# Matching a required transverse speed of sound within a set of crystals of three elements

Among 10 crystals of three elements, a crystal with a transverse speed of sound of 1.5 km/s (tolerance 0.1 km/s) was sought. Each candidate was calculated in turn with PBE in VASP.

Earlier calculations had given the following values of mean nearest-neighbour distance for the candidates.

| candidate | structure | mean nearest-neighbour distance (Å) |
|---|---|---|
| AlNiCu | P3m1 | 2.49 |
| DyPtBi | half-Heusler | 2.94 |
| ZnAl2O4 | spinel | 1.94 |
| Co3PdSi4 | R3 | 2.35 |
| In4As3P | I-42m | 2.63 |
| Ti2N2O | I4/mmm | 1.90 |
| Si2Te3S | C2 | 2.36 |
| Sc2Ti2O7 | Fd-3m | 2.00 |
| Mg3SbAs | C2/m | 2.74 |
| Ga4SbAs3 | P-43m | 2.53 |

The choice was guided by earlier results for crystals of three elements, among which a larger mean nearest-neighbour distance mostly went with a lower transverse speed of sound.

A first calculation for Co3PdSi4 returned 3.4 km/s. To bring the value down, a larger mean nearest-neighbour distance was needed. DyPtBi, at 2.94 Å, was calculated and returned 1.6 km/s. This crystal fulfilled the target, 1.5 km/s, and the search ended after two runs.